**Which biaxial strain in the (110) plane brings PbF2 (fluorite) to the target strain normal to the plane?**

At which biaxial strain in the (110) plane does the strain normal to the plane of PbF2 (fluorite) come to 1.542 %, within 0.200 %? We answer this with MACE-MPA-0 calculations in MACE 0.3.16. The workflow supports runs at -1.6, -0.8, +0.8 and +1.6 % and at no other settings.

The first run, at +0.8 %, gives -0.795 %. With the value too low at this point, the physics helps: a crystal that is stretched in a plane usually gets thinner across it. Following that, the next setting is -0.8 %, which gave 0.800 %. From a straight line through the two latest points, the target should lie near -1.54 %. At -1.6 %, the nearest available setting, we get 1.614 %. That is within the tolerance, so the search stops here.